Among 12 crystals that contain indium, we look for one with a formation energy of -0.59 eV/atom ± 0.03 eV/atom. Candidates are calculated one by one with PBEsol in SIESTA 5.4.2. The mean nearest-neighbour distance of every candidate is known from earlier calculations and listed below.

\begin{tabular}{lrr}
\hline
candidate & structure & mean nearest-neighbour distance (Å) \\
\hline
In4As3P & Pmm2 & 2.61 \\
ScIn3N4 & Pm-3m & 2.32 \\
Y2In3Cd3 & P-6m2 & 2.99 \\
Al2GaIn3N6 & Cm & 1.97 \\
InCuAgAu & F-43m & 2.78 \\
Al5InP4N2 & Pm & 2.13 \\
Al4InSb5 & Cm & 2.69 \\
In2AsP & R3m & 2.59 \\
InAgAuSn & P3m1 & 2.81 \\
InNiAuPd & P3m1 & 2.65 \\
InAu & P4/mmm & 2.93 \\
In3Cu3Sn2 & Pmm2 & 2.69 \\
\hline
\end{tabular}

In earlier results on crystals that contain indium, the formation energy was mostly higher for those with a larger mean nearest-neighbour distance. This trend guides the choice.

The first calculation, for In4As3P, gives a formation energy of -0.20 eV/atom.

This is too high, so the next candidate has a smaller mean nearest-neighbour distance: Al5InP4N2, at 2.13 Å. It gives -0.59 eV/atom.

This crystal is the one that was looked for, so the search ends after two runs.